Which of 9 films that contain sulfur has a work function of 5.36 eV, within 0.04 eV? The work function is calculated with LDA in CP2K 2026.2, one candidate at a time. The mean nearest-neighbour distance of each candidate is known from earlier calculations:

| candidate | crystal structure | film | mean nearest-neighbour distance (Å) |
|---|---|---|---|
| TlNi2TeS(101) | – | 7 Å, Te at the surface | 2.3469 |
| Bi2SO2(100) | I4/mmm | 5.7 Å | 2.3623 |
| Cd2SeS(110) | P4/mmm | 13.8 Å | 2.6903 |
| NiS(11-20) | R3m | 4.7 Å | 2.1676 |
| Ni4Te3S(10-10) | – | 14 Å, S at the surface | 2.5136 |
| PbS(110) | rock salt | 10.4 Å | 2.7916 |
| TlNi2S2(101) | I4/mmm | 10.7 Å | 2.2992 |
| CuS2(001) | Pa-3 | 5.7 Å | 2.1433 |
| Cu3SO2(101) | – | 8 Å, S at the surface | 1.9344 |

Among films that contain sulfur, those with a larger mean nearest-neighbour distance have mostly had a smaller work function in earlier results, and the choice of candidates follows this.

Starting with NiS(11-20) gives 5.12 eV. This is too low, so a crystal with a smaller mean nearest-neighbour distance comes next: Cu3SO2(101), with 1.9344 Å. It gives 5.44 eV. Since the value is too high, the search moves to a larger mean nearest-neighbour distance: CuS2(001) (2.1433 Å), giving 5.38 eV. With the result inside the tolerance of the target, this crystal is the one sought. The search took three runs.